### Matching a wanted effective hole mass across crystals that contain cadmium

Which of 8 crystals that contain cadmium has an effective hole mass of 0.37 mₑ, within 0.02 mₑ? We calculate the effective hole mass for one candidate at a time, with LDA in FLEUR MaX-R8.1. All structures are first relaxed with PBEsol. Only then do we compute the values. Earlier work gives us the minimum direct gap for all candidates. The table collects them.

| candidate | minimum direct gap (eV) |
|---|---|
| CdSe (wurtzite) | 0.4 |
| CdPbSe2 (P-4m2) | 1.0 |
| BaCdAsF (P4/nmm) | 0.8 |
| MgCdTe2 (P3m1) | 1.2 |
| ZnCdSe2 (P-4m2) | 0.6 |
| BeCdSeS (P3m1) | 1.7 |
| MgCd2S3 (P3m1) | 1.4 |
| Ga2CdS4 (spinel) | 1.5 |

The choice follows a trend from earlier results for crystals that contain cadmium: a larger minimum direct gap mostly comes with a larger effective hole mass. First we calculate MgCdTe2. We get 0.27 mₑ. Below the target. Next comes MgCd2S3, with a larger minimum direct gap of 1.4 eV. It gives 0.37 mₑ. This crystal fits the target of 0.37 mₑ. We end the search here.